Gap between filled and empty levels screening of point defects in crystals that contain oxygen against a target value

Among 9 point defects in crystals that contain oxygen, one is sought whose gap between filled and empty levels equals 3.911 eV to within 0.300 eV. Calculations with HISS+SOC in the unnamed code are made for a single candidate at a time. The distance to the site's neighbours of each candidate is known from earlier calculations and is listed below.

```
candidate     crystal structure                      defect  mean distance to neighbours (Å)
La2Zn2SbAsO2               P4mm  Cd-doped, cell of 32 atoms                           2.8553
Bi2SeO2                  I4/mmm                      20% Te                           3.5694
LaAsO4                   I4_1/a   P-doped, cell of 60 atoms                           1.5410
BaMg2P2O8                   R-3                    12.5% As                           1.6702
BaTiO3                      R3m  Ca-doped, cell of 45 atoms                           2.7777
MgBi2O6                P4_2/mnm                    6.25% As                           1.8493
Bi2TeO2                  I4/mmm                      25% Sb                           2.0957
Ta2O5                      Pmmn                     12.5% V                           1.8983
ZnAl2O4                  spinel                      25% Se                           2.1332
```

Earlier results for point defects in crystals that contain oxygen show that those with a larger distance to the site's neighbours mostly have a smaller gap between filled and empty levels, and this guides the choice of candidates.

First to be calculated is Cd-doped La2Zn2SbAsO2, with a gap between filled and empty levels of 0.997 eV. This is too low, so a crystal with a smaller distance to the site's neighbours comes next: ZnAl2O4 with 25% Se, whose distance to the site's neighbours is 2.1332 Å. It gives 4.133 eV. This meets the target of 3.911 eV to within tolerance, and the search among the crystals ends.